# Which share of In replaced by Al gives InSb (zinc blende) the mean nearest-neighbour distance we want?

Here the task is to tune the share of In replaced by Al until the mean nearest-neighbour distance of InSb (zinc blende) is 2.75 Å, within 0.01 Å. The runs are done with r2SCAN in VASP 6.6.1. Keep in mind that runs exist for 0, 25, 50, 75 and 100 % only.

Starting at 75 %, we obtain 2.70 Å.

We are below the target. To find out which direction helps, we run at 50 % as well, which gives 2.73 Å.

Drawing a straight line through the last two results, we expect the target at about 33 %. We run at the closest available setting, 25 %, and get 2.75 Å.

This is within the tolerance, so the search ends here.

All runs so far are summarised below, listed in the order in which they were made.

\begin{tabular}{lr}
\hline
share replaced (\%) & mean nearest-neighbour distance (Å) \\
\hline
75 & 2.70 \\
50 & 2.73 \\
25 & 2.75 \\
\hline
\end{tabular}